**Finding the pressure that gives NiPt (P4/mmm) a chosen density of states near the Fermi level**

The question is which pressure brings the density of states near the Fermi level of NiPt (P4/mmm) to 1.731 states/eV per atom, within 0.008 states/eV per atom. Calculations with r2SCAN in Quantum ESPRESSO answer it. The structures were relaxed beforehand with PBEsol. Runs are possible only at 0, 4, 8 and 16 GPa.

Starting at 0 GPa yields 1.775 states/eV per atom.

The first setting lay at the edge of the range. The resulting value was too high. The search could only continue in one direction. It continued with 8 GPa. The value there is 1.686 states/eV per atom.

A straight line through the last two runs reaches the target near 4.0 GPa. The nearest available setting is 4 GPa. It gives 1.728 states/eV per atom.

This meets the target of 1.731 states/eV per atom within the tolerance. The search stops after three runs.